The question is at which biaxial strain in the (110) plane the in-plane stress of Sr3HfTi2O9 (P4/mmm) reaches 5.25 GPa, within 0.60 GPa. We answer it with PBEsol calculations in VASP. Only the settings -1.6, -0.8, +0.8 and +1.6 % can be used here, so any value in between has to be judged from these runs.

Starting at +0.8 %, we obtain 2.80 GPa.

At this point the result is too low. It is known that more stretching needs more tensile stress. Following that, the next run uses +1.6 %, and the value there is 5.40 GPa.

That meets the target within the tolerance, which ends the search after two runs.